### Matching a required band gap within crystals of three elements

We calculate the band gap of 12 crystals of three elements one by one with PW91 in SIESTA 5.4.2 until one lands within 0.10 eV of 2.99 eV. A prior PBE+D3(BJ) relaxation fixes the structures used here. We have the mean atomic mass for all candidates in advance, as listed here.

| candidate | structure | mean atomic mass (u) |
|---|---|---|
| PtSn2S6 | P-3m1 | 69 |
| Sn2TeSe3 | P3m1 | 100 |
| W2TeSe3 | P3m1 | 122 |
| Mo2TeSe3 | P3m1 | 93 |
| InH3O3 | P2_1/c | 24 |
| MoSeS | P3m1 | 69 |
| Re2TeSe3 | P3m1 | 123 |
| VGaTe4 | P2/m | 105 |
| PtSn2Se6 | P-3m1 | 101 |
| AlH3O3 | P2_1/c | 11 |
| MoSeS | P-3m1 | 69 |
| Nb2TeSe3 | P3m1 | 92 |

Within crystals of three elements, a higher mean atomic mass mostly means a smaller band gap, as earlier results show. This trend steers the selection.

The first candidate is VGaTe4, with a band gap of 0.00 eV. The value undershoots, so we select InH3O3, whose mean atomic mass of 24 u is lower. This gives 3.00 eV. This crystal meets the target of 2.99 eV, so the search ends after two runs.